I used PBEsol in VASP to find which of 13 films that contain silicon reaches a work function of 4.405 eV. The tolerance was 0.050 eV, and each run covered one candidate.

Earlier calculations give the mean nearest-neighbour distance of each candidate. Here they are:

| candidate | crystal structure | film | mean nearest-neighbour distance (Å) |
|---|---|---|---|
| VWSi4(010) | Cmmm | 11.7 Å | 2.52 |
| VSi2(0001) | P6_222 | 6.3 Å | 2.47 |
| ZrBeSi(11-20) | P6_3/mmc | 9.3 Å | 2.35 |
| CoPdSi2(001) | P2_1 | 13.8 Å | 2.33 |
| HfPdSi(001) | Pnma | 11.3 Å | 2.55 |
| NiPdSiGe(010) | Pmc2_1 | 17.7 Å | 2.35 |
| Si3GeC2(010) | Cc | 5.1 Å | 1.94 |
| NiPdSi2(110) | Pmm2 | 6.8 Å | 2.35 |
| Ti2SiGe(010) | Cmmm | 4.3 Å | 2.61 |
| CaSi(100) | Cmcm | 9.0 Å | 2.72 |
| TiTaAlSi(11-20) | – | 7 Å, Al at the surface | 2.51 |
| Ti2CoPtSi2(010) | P2_1/m | 3.7 Å | 2.33 |
| EuPd2Si2(100) | I4/mmm | 4.2 Å | 2.50 |

Earlier results tell us something about films that contain silicon. When the mean nearest-neighbour distance is larger, the work function is mostly smaller. I relied on that.

I started with Si3GeC2(010), which gives 5.104 eV. Too high, so I picked CoPdSi2(001), whose mean nearest-neighbour distance is larger at 2.33 Å. Its result is 4.911 eV. That is too high. So the next candidate has a larger mean nearest-neighbour distance: VWSi4(010), at 2.52 Å. It gives 4.376 eV. That matches the target of 4.405 eV. The search ends with this crystal, after three runs.